Here we look for a crystal among 12 crystals that contain sulfur with a minimum direct gap of 2.28 eV, within 0.10 eV, calculating the minimum direct gap with r2SCAN in the unnamed plane-wave code candidate by candidate.

For each candidate, the formation energy is known from earlier calculations:

| candidate | formation energy (eV/atom) |
|---|---|
| CaCu2SiSeS3 (Cm) | −0.968 |
| NaLiCu2S2 (Immm) | −0.754 |
| BaS (zinc blende) | −2.153 |
| LiMg2GaS4 (I-42m) | −1.434 |
| K3PSe2S2 (Fmm2) | −1.103 |
| MgCdS2 (P3m1) | −1.246 |
| LiAlS2 (I-42d) | −1.495 |
| LiNbS3 (R3c) | −1.124 |
| ScAlCu2SeS3 (P1) | −1.118 |
| Cd3SeS2 (Imm2) | −0.801 |
| Zn4CdSe2S3 (R3m) | −0.887 |
| Cd6Te3SeS2 (P31m) | −0.645 |

Among crystals that contain sulfur, a higher formation energy has mostly gone with a smaller minimum direct gap in earlier results. That is a useful guide for picking the next candidate.

Starting with Cd6Te3SeS2, the calculation gives 0.55 eV. Too low. Moving to a lower formation energy, the next choice is MgCdS2 (−1.246 eV/atom), which yields 2.49 eV. Drawing a straight line through the two latest results, the target should lie near a formation energy of −1.181 eV/atom. The closest remaining candidate is LiNbS3 (−1.124 eV/atom), which yields 1.28 eV. After three runs, the search ends without a match. The results so far and the rule that guided the search point to a formation energy between −1.246 eV/atom and −1.124 eV/atom, but none of the untried candidates falls in that range. The closest result was that of MgCdS2, at 2.49 eV.